# Tuning the density of AlGaO3 (Cm) by biaxial strain in the (001) plane

We look for the biaxial strain in the (001) plane at which the density of AlGaO3 (Cm) reaches 4.965 g/cm³, within 0.010 g/cm³, using SevenNet-0+D3(BJ) in SevenNet. Any run has to use one of -3, -2, -1 and 0 %.

The first run, at 0 %, gives 4.773 g/cm³. The value so far is too low. Since stretching a crystal usually lowers its density, the next run uses -1 %, which gives 4.838 g/cm³. The linear estimate from the last two runs is about -3.0 %. At -3 %, the nearest setting available, the result is 4.965 g/cm³. This lies within the tolerance of the target, so the search ends after three runs.

Below is every run from this study, in chronological order.

```
strain (%)  density (g/cm³)
0                     4.773
-1                    4.838
-3                    4.965
```